For Si3CO8 (C2), the question is which biaxial strain in the (001) plane brings the band gap to 5.71 eV, within 0.01 eV. This is answered by calculations with PBEsol in GPAW 26.7.0. Runs are limited to -1.5, -0.75, 0, +0.75 and +1.5 %, and no intermediate settings are available.

The first run, at 0 %, gives 5.75 eV. Because this is above the target and one run cannot show the trend, a second run at −1.5 % is needed. It yields 5.82 eV. A linear estimate from the last two results places the target near +0.86 %. We therefore run at +0.75 %, the closest available setting, and obtain 5.72 eV. This agrees with the target of 5.71 eV within the tolerance, and the search ends after three runs.